**Finding the share of I replaced by Cl that gives BaIF (P4/nmm) a specified band gap**

The task is to find the share of I replaced by Cl at which the band gap of BaIF (P4/nmm) reaches 5.07 eV, within 0.10 eV. This is answered by calculations with HSE06@PBE in GPAW 26.7.0. The geometries used here come from a relaxation carried out beforehand with PBEsol. Runs are possible at 0, 25, 50, 75 and 100 %, and at no intermediate or other setting.

The initial calculation at 100 % yields 6.81 eV. The first run, at the extreme setting, gave a value that was too high, which leaves only one direction open. The run at 50 % comes next and yields 5.49 eV.

Taking the last two runs and assuming a straight line, the target is expected near 34 %. The nearest possible setting is 25 %, and it gives 5.13 eV. This result is acceptable within the tolerance, which ends the search.